### Search for a target maximum atomic spin moment among crystals that contain hafnium

Using LDA in SIESTA, the maximum atomic spin moment is calculated for candidates from a set of 9 crystals that contain hafnium, one after another, until one reaches 1.4 μB within 0.1 μB. Structural relaxation was done separately, with PBE+D3(BJ), before the properties were calculated. Earlier calculations give the density of states near the Fermi level of each candidate, as listed in the following table.

```
candidate	structure	DOS within 0.2 eV of the Fermi level (states/eV per atom)
HfVPtTe6	P3m1	0.506
HfVTe4	P2/m	0.568
Hf2VS6	C2/m	0.490
Hf2VSe6	C2/m	0.554
HfVS4	P2/m	0.535
Hf2VSe2S4	Cm	0.491
HfVSe3S	P3m1	0.354
ZrHfVSe6	P3m1	0.567
HfVS4	P-6m2	0.413
```

For crystals that contain hafnium, earlier results show a general trend: where the density of states near the Fermi level is higher, the maximum atomic spin moment is mostly larger. This trend guides the choice.

Starting with HfVS4 (P-6m2), the search obtains a maximum atomic spin moment of 0.6 μB.

The value falls short of the target. The next choice is Hf2VSe6, which has a higher density of states near the Fermi level of 0.554 states/eV per atom, and the calculation gives 1.2 μB.

Since the result is below the target, a crystal with a higher density of states near the Fermi level is chosen next. This is HfVTe4, whose density of states near the Fermi level is 0.568 states/eV per atom, and its result is 1.5 μB.

This crystal meets the target of 1.4 μB within the tolerance, and the search ends after three runs.